Target: Fermi velocity of 11.528 ×10⁵ m/s for CuAuSn2 (P-3m1), within 0.020 ×10⁵ m/s. Setting to vary: strain along [0001] under uniaxial stress. Calculations with PBEsol in GPAW. We can compute at -3, -1.5, 0, +1.5 and +3 % and at no other settings.

First run at 0 %: 11.339 ×10⁵ m/s. Too low. One run does not show which way to go. Second run at −3 %: 11.536 ×10⁵ m/s. This is within the tolerance of the target. The search ends.